### A search among crystals that contain molybdenum for a chosen mean nearest-neighbour distance

The search covered 17 crystals that contain molybdenum, and the aim was a mean nearest-neighbour distance of 2.63 Å, within 0.01 Å. The mean nearest-neighbour distance was obtained for each candidate in turn with rev-vdW-DF2 in VASP.

The table below lists the mean atomic mass of the candidates, which was known before the search began.

| candidate | mean atomic mass (u) |
|---|---|
| TiWMo2Te8 (Cm) | 120.37 |
| W2Mo3 (C2/m) | 131.11 |
| TiTa2Mo2Se10 (P3m1) | 92.76 |
| W3MoSeS7 (Pm) | 79.24 |
| MnMoAs2Cl2 (Cm) | 61.94 |
| MoS2 (CdI2 type) | 53.36 |
| W3MoTe2Se6 (Pm) | 114.71 |
| W2Mo2Te5Se3 (P3m1) | 119.54 |
| HfMoSnSe6 (P3m1) | 96.33 |
| VMo3S8 (P-6m2) | 49.61 |
| Mo3Sn (Pm-3n) | 101.64 |
| ReMoS4 (Pm) | 68.40 |
| ReMoTe2SeS (P3m1) | 108.07 |
| MoN (WC type) | 54.98 |
| Mo4Se5S3 (Cm) | 72.90 |
| WMoSb2Cl2 (P-6m2) | 99.04 |
| WMoP2Cl2 (P-6m2) | 68.77 |

Previous results had indicated that, among crystals that contain molybdenum, a higher mean atomic mass usually meant a larger mean nearest-neighbour distance, and candidates were chosen with this in view.

The first candidate was Mo4Se5S3, whose mean nearest-neighbour distance came out at 2.46 Å. Too low a value led to Mo3Sn, whose mean atomic mass of 101.64 u was higher. The calculation gave 2.62 Å. The crystal examined last was accordingly the one being looked for.